In this example we search among 16 crystals of three elements. The goal is a volume per atom of 11.218 Å³, within 0.800 Å³. We run LDA calculations in CP2K 2026.2, one candidate after another. We already know the mean atomic mass of each candidate. They are shown in the table below.

```
candidate	structure	mean atomic mass (u)
B2AsP	Pm	32
ZnCo2Ge	Heusler	64
Y2MgGe2	P4/mbm	69
YAlO3	I4/mcm	33
Sn2CO6	C2	38
NaNO2	Imm2	17
NaCoO2	R-3m	28
Ga2TeSe	Cm	87
Mg3Zn2O5	R-3m	28
Ga3SbAs2	P3m1	80
CoNiSn2	P4/mmm	89
HgZnTe2	R3m	130
CoNi3Ge8	P4/mmm	68
In5As3N2	C2	83
Al4Sb3P	Cmmm	63
Al3GaSb4	I-42m	80
```

Earlier results for crystals of three elements show a trend. Those with a higher mean atomic mass mostly have a larger volume per atom. We use this to guide our choice.

We start with Mg3Zn2O5. The calculation gives 9.337 Å³. This result is too low. So we pick a crystal with a higher mean atomic mass. We choose YAlO3, whose mean atomic mass is 33 u. It gives 9.662 Å³. This falls short of the target. Next we look for a higher mean atomic mass. We take Al4Sb3P, whose mean atomic mass is 63 u. It yields 19.829 Å³. A linear estimate from the last two results places the target near a mean atomic mass of 38 u. The closest remaining candidate is Sn2CO6, at 38 u, giving 11.765 Å³. This crystal fits. The search is over.